The task is to pick from 14 crystals that contain tin the one whose effective electron mass is 0.156 mₑ, to within 0.020 mₑ. Each candidate in turn is calculated with PBEsol, using GPAW. The structures were relaxed beforehand with PBE.

The minimum direct gap of every candidate is known from earlier calculations. The table lists them.

| candidate | minimum direct gap (eV) |
|---|---|
| SiGe2Sn3N8 (Pm) | 0.82 |
| SnSiO4 (R-3m) | 2.45 |
| SnPbO3 (C2/m) | 1.44 |
| Mg2SiSnO6 (R3) | 3.33 |
| TiZn2SnO6 (C2/m) | 2.05 |
| GeSnO3 (C2/c) | 1.63 |
| SnO2 (rutile) | 0.58 |
| ZrSn3S8 (R-3m) | 0.66 |
| Ge3SnO8 (Cmmm) | 0.55 |
| SiGeSn2O8 (Cmmm) | 1.04 |
| ZrHfSnO6 (P3m1) | 2.93 |
| Si3SnO8 (Immm) | 3.22 |
| SnSiO4 (P-3m1) | 1.63 |
| Si2SnCO8 (C2) | 2.79 |

Earlier results for crystals that contain tin link the two properties: a larger minimum direct gap usually means a larger effective electron mass. We use this to choose.

We start with Si3SnO8, which gives 0.330 mₑ. The result exceeds the target, so a smaller minimum direct gap is needed. TiZn2SnO6 has 2.05 eV and gives 0.364 mₑ. The result for TiZn2SnO6 went the wrong way. The minimum direct gap does not fully control the result. The search continues. Since the value is too high, the next candidate has a smaller minimum direct gap. That is SiGe2Sn3N8, with 0.82 eV. Its result is 0.189 mₑ. A straight line through the last two results puts the target at a minimum direct gap of about 0.59 eV. The closest remaining candidate is SnO2, at 0.58 eV. It gives 0.161 mₑ. So this crystal is the one. The search took four runs.